## Finding the share of Ge replaced by Ti that gives GeO2 (P3_121) a chosen volume per atom

Let's find the share of Ge replaced by Ti at which the volume per atom of GeO2 (P3_121) hits 16.8 Å³, within 0.3 Å³. We use Quantum ESPRESSO with PBEsol for each run. The settings we can run are 0, 33.3, 66.7 and 100 %, and those are the only ones available to us.

The first run is at 0 %, and it gives 13.6 Å³. Since the first run sat at one end of the range and its value was already too low, there is only one direction left to go. So we move to 66.7 %, which gives 17.0 Å³. That falls within the tolerance, so we are done.